### Which of the crystals that contain aluminium has the required band gap

This search covers 10 crystals that contain aluminium. The goal is a band gap of 0.293 eV within 0.060 eV, and candidates are calculated one after another using LDA in GPAW 26.7.0. The structures used here were first relaxed with PBE. The tabulated values were then calculated on those fixed structures. For each candidate the mean atomic mass is known in advance. The values are as follows.

```
candidate      structure  mean atomic mass (u)
AlGa3Bi4           P-43m                134.01
Sc4Al2InN7            Cm                 31.90
YScAl2N4            Pmm2                 30.48
AlNiCuIr             R3m                 85.36
YAl2GaO6              R3                 30.86
MgMn6Al2GaAs3      P-6m2                 54.03
AlIn2As3            P3m1                 80.23
AlIn2AsP2           P3m1                 65.58
YAlBN3              P3m1                 28.12
AlGaIn2S6             R3                 51.87
```

In earlier results for crystals that contain aluminium, candidates with a higher mean atomic mass mostly showed a smaller band gap. That trend guides the selection here.

1. Run 1: AlNiCuIr, giving 0.000 eV.
2. Since the value is too low, the next choice is AlIn2As3, whose mean atomic mass of 80.23 u is lower. It yields 0.000 eV.
3. The result falls short, so we pick AlIn2AsP2, with a lower mean atomic mass of 65.58 u. Its result is 0.270 eV.

This crystal falls within the tolerance of the target, so the search ends with it.